**Selection from films with (11-20) faces by electron affinity**

Calculations with r2SCAN (GPAW) were run on one candidate after the other to find which of 11 films with (11-20) faces has an electron affinity of 3.4 eV, with a tolerance of 0.1 eV. Prior to computing the properties, each structure was relaxed with PBEsol.

Earlier calculations provide the band gap of each candidate, as given in the table below.

<table>
<tr><th>candidate</th><th>crystal structure</th><th>film</th><th>band gap (eV)</th></tr>
<tr><td>Ga2InAs2P(11-20)</td><td>P3m1</td><td>6.1 Å</td><td>0.63</td></tr>
<tr><td>GaInP2(11-20)</td><td>R3m</td><td>6.0 Å</td><td>0.72</td></tr>
<tr><td>SiC2(11-20)</td><td>P-3m1</td><td>4.4 Å</td><td>0.30</td></tr>
<tr><td>AlGaInP3(11-20)</td><td>P3m1</td><td>5.9 Å</td><td>0.80</td></tr>
<tr><td>Ge(11-20)</td><td>P6_3/mmc</td><td>6.0 Å, H-capped</td><td>2.25</td></tr>
<tr><td>Al4Ga2Bi3Sb3(11-20)</td><td>–</td><td>9 Å, Bi at the surface</td><td>0.72</td></tr>
<tr><td>Al2CO(11-20)</td><td>R3m</td><td>9.7 Å</td><td>0.48</td></tr>
<tr><td>HfSiC2(11-20)</td><td>P3m1</td><td>8.3 Å</td><td>1.24</td></tr>
<tr><td>AlGa2As3(11-20)</td><td>–</td><td>8 Å, As at the surface</td><td>1.36</td></tr>
<tr><td>CdSnTeSe(11-20)</td><td>R3m</td><td>6.4 Å</td><td>1.62</td></tr>
<tr><td>GaIn2As3(11-20)</td><td>P3m1</td><td>8.4 Å</td><td>1.31</td></tr>
</table>

The choice of candidates was guided by earlier results for films with (11-20) faces, in which those with a larger band gap mostly show a smaller electron affinity.

1. The first candidate is GaInP2(11-20), with a calculated electron affinity of 4.8 eV.
2. As the value is above the target, CdSnTeSe(11-20) is chosen next for its larger band gap of 1.62 eV, and it gives 3.4 eV.

This matches 3.4 eV within the tolerance, and the search ends with this crystal.